Search over 12 crystals of space group P-6m2 for a maximum zone-centre phonon frequency without LO shift of 652.04 cm⁻¹, to within 20.00 cm⁻¹. Calculations: PET-OMat-S in UPET 0.3.1, one crystal at a time.

The candidates and their bulk moduli, known from earlier runs:

\begin{tabular}{lr}
\hline
candidate & bulk modulus (GPa) \\
\hline
Nb4VN5 & 315.39 \\
Al5Co3Rh2 & 107.06 \\
AlMoC2 & 208.20 \\
Sr3BiP & 24.51 \\
Na6SiS & 19.21 \\
LaY2 & 31.76 \\
MgNi4Ge & 149.67 \\
NaLaNi4Si2 & 69.49 \\
Ni2Cu3Ag3 & 113.45 \\
CoNiRu2 & 233.20 \\
Nb4CrC2N3 & 308.40 \\
ScTaMn4 & 168.23 \\
\hline
\end{tabular}

Guide for the search: among crystals of space group P-6m2, the bulk modulus and the maximum zone-centre phonon frequency without LO shift have mostly risen together in earlier results, a higher bulk modulus going with a higher maximum zone-centre phonon frequency without LO shift.

Run 1: Na6SiS, with a maximum zone-centre phonon frequency without LO shift of 234.96 cm⁻¹.

Too low, so next a crystal with a higher bulk modulus: CoNiRu2 (bulk modulus 233.20 GPa), which gives 273.79 cm⁻¹.

The value is too low, so the next pick has a higher bulk modulus. Nb4VN5, with 315.39 GPa, gives 653.44 cm⁻¹.

Match found: this is the crystal that was looked for. Search closed.